To find which of 13 crystals that contain nitrogen reaches a density of 12.607 g/cm³ to within 0.300 g/cm³, candidates were calculated in turn using PBE as implemented in VASP.

The mean atomic mass of each candidate is already known and is listed in the following table.

| candidate | structure | mean atomic mass (u) |
|---|---|---|
| AlIn3Sb2N2 | Cmm2 | 80.4 |
| Hf2TiCrN4 | P2/m | 64.1 |
| Al7InN8 | P3m1 | 26.0 |
| AlIn3AsN3 | Pm | 61.0 |
| Al2InSb2N | I-4m2 | 71.1 |
| Zr2NbN3 | C2/m | 52.9 |
| Ta2NbN3 | Cm | 82.8 |
| Na4PNF2 | P3m1 | 21.9 |
| Al2Ga3InAs2N4 | Cm | 48.7 |
| RbVCuN2 | P-4m2 | 45.6 |
| Al3InN4 | P-6m2 | 31.5 |
| Al2PN | R3m | 24.7 |
| MoN | P6_3/mmc | 55.0 |

The choice was guided by earlier results for crystals that contain nitrogen, in which a higher mean atomic mass usually accompanied a higher density.

1. The first candidate is AlIn3Sb2N2, whose density comes out as 5.842 g/cm³.
2. Since the value falls short of the target, the next candidate is Ta2NbN3, whose mean atomic mass is higher at 82.8 u. Its result is 12.569 g/cm³.

This crystal is therefore the one that was sought, and the search ended there.